We look for a minimum direct gap of 0.6 eV, within 0.1 eV, among 12 crystals of four elements. Each candidate gets its own r2SCAN calculation in GPAW 26.7.0. The crystal structures were relaxed beforehand with PBE. The following table gives the mean atomic mass, known in advance, for all candidates:

| candidate | mean atomic mass (u) |
|---|---|
| Al2Cu2Se3S (C2) | 56.3 |
| Li2H2SO (Pm) | 10.7 |
| BaHf2PbO6 (P4/mmm) | 79.8 |
| MgH4Cl2O2 (C2/m) | 14.6 |
| Sr2HfTiO6 (I4/m) | 49.8 |
| YNbSi2O8 (I-4m2) | 30.5 |
| YScInN3 (P3m1) | 48.5 |
| Mg2WGeO6 (R3) | 40.1 |
| TlBiTeSe (C2/m) | 155.0 |
| GaCdS2Cl (P2/m) | 56.3 |
| Ga4SbAsP2 (P-42m) | 67.2 |
| BaTi2PbO6 (P4/mmm) | 53.6 |

Among crystals of four elements, those with a higher mean atomic mass mostly have a smaller minimum direct gap. We use this trend to choose the next candidate.

The search begins with GaCdS2Cl. The result is 1.1 eV. This is too high. The next candidate should have a higher mean atomic mass. Ga4SbAsP2, at 67.2 u, gives 0.6 eV. This crystal is the one we were looking for. The search ends after two runs.